# Matching a set value of effective hole mass in a screen of crystals of three elements

Among 11 crystals of three elements, one with an effective hole mass of 0.71 mₑ, within 0.06 mₑ, was sought. The effective hole mass was calculated for one candidate at a time with GPAW 26.7.0 at the PBEsol level.

From earlier calculations, the following values of band gap are available for the candidates.

```
candidate,structure,band gap (eV)
Mg4Ta2S9,P-3c1,0.987
CsGeBr3,cubic perovskite,0.308
Ta3SbO10,P4mm,1.430
Zn3TeSe2,P6_3mc,0.541
Cu4BrCl3,P3m1,0.500
LiIrS2,P-3m1,1.058
ZrSnS4,Imma,0.311
Na2PtS2,Immm,0.604
KZnSb,P-6m2,0.512
HfSnS4,I-4,1.438
La5AlO9,P3m1,2.431
```

The selection is guided by earlier results for crystals of three elements, in which a larger band gap mostly went with a larger effective hole mass.

The search was started with Cu4BrCl3. Its effective hole mass was found to be 0.64 mₑ. A result below the target was obtained, so Zn3TeSe2 was selected, having a larger band gap of 0.541 eV. The calculation gave 0.23 mₑ. Against expectation, the value for Zn3TeSe2 lies further from the target. Evidently the band gap does not determine the outcome alone. The search was continued. Since the last result was too low, a candidate with a larger band gap was taken. For Mg4Ta2S9 (0.987 eV), 0.55 mₑ was obtained. Drawing a straight line through the previous two results pointed to a band gap of about 1.210 eV. Among those left, LiIrS2 (1.058 eV) was closest. Its result was 0.74 mₑ. This crystal meets the tolerance and is recorded as the result of the search, which required four runs.